Calculations with MACE-MPA-0 in MACE are made for one candidate at a time to find which of 15 crystals of space group P4/mmm has a density of 9.5 g/cm³ to within 0.2 g/cm³. The known mean atomic mass of each candidate is listed below.

| candidate | mean atomic mass (u) |
|---|---|
| LuGa5Co | 83 |
| CdSnS2 | 74 |
| Ba2TaFeO6 | 61 |
| NbMo3 | 95 |
| TaAlW4Mo2 | 142 |
| InNi2Ag | 85 |
| RbLaPb2O6 | 73 |
| NbPb2SbO6 | 73 |
| Ti6AlInC2 | 45 |
| Sn4Te3Se | 117 |
| HfInN2 | 80 |
| Sc2TiAlO6 | 26 |
| TaSn2BiO6 | 72 |
| Y2AlRuO6 | 40 |
| AlCdNi6C2 | 52 |

In earlier results for crystals of space group P4/mmm, mean atomic masses and densities mostly moved in the same direction: a higher mean atomic mass, a higher density. This trend guides the selection here.

Starting with Ti6AlInC2, the calculated density is 5.1 g/cm³. This is too low, so a crystal with a higher mean atomic mass is next: NbMo3, with 95 u. It gives 9.7 g/cm³. This crystal meets the target, and no further candidates need to be checked.